### A crystal with a given electron affinity among films that contain oxygen

Task: find which of 10 films that contain oxygen has an electron affinity of 3.1 eV within 0.1 eV, calculating the electron affinity with PBEsol in VASP 6.6.1 for one candidate at a time. Known mean nearest-neighbour distances of the candidates, from earlier calculations:

```
candidate,crystal structure,film,mean nearest-neighbour distance (Å)
La2O3(0001),P-3m1,6.0 Å,2.41
Ca2PbO4(010),Pbam,14.6 Å,2.21
LaScO3(001),Pnma,8.5 Å,2.11
SnO2(100),rutile,7.2 Å,2.03
LaGaO3(11-20),R-3c,5.5 Å,2.00
BaSeO3(010),P2_1/m,11.3 Å,1.90
LaSO(110),Cmce,10.7 Å,2.21
LaVO4(110),I4_1/amd,5.3 Å,1.82
ZrSiSO3(110),–,"9 Å, S at the surface",1.80
Ti3Ta2O10(001),–,"7 Å, Ta at the surface",1.90
```

The choice is guided by earlier results for films that contain oxygen: a larger mean nearest-neighbour distance mostly means a smaller electron affinity.

ZrSiSO3(110) comes first and yields 4.4 eV.

To come down, the search turns to a larger mean nearest-neighbour distance: LaGaO3(11-20) (mean nearest-neighbour distance 2.00 Å) yields 3.0 eV.

The result meets 3.1 eV within the tolerance, and this crystal is the one looked for.